The question is this. At what strain along [010] under uniaxial stress does the volume per atom of Ge3SnSe3S (Pm) reach 23.931 Å³, within 0.010 Å³? We answer it with rev-vdW-DF2 calculations in VASP. Runs are only possible at 0, +1.2, +2.4 and +3.6 %.

Run one, at 0 %, returns 23.861 Å³. The result so far is too low. Physics gives a guide here: stretching a crystal usually gives it more volume. Following it, we choose +1.2 % and obtain 23.908 Å³. Closer, but not there yet. Going further, to +2.4 %, gives 23.959 Å³. The search ends without a match. Results for the neighbouring settings +1.2 % and +2.4 % bracket 23.931 Å³, but neither is close enough. We keep +1.2 %, which gives 23.908 Å³. A straight line between them meets the target near +1.7 %.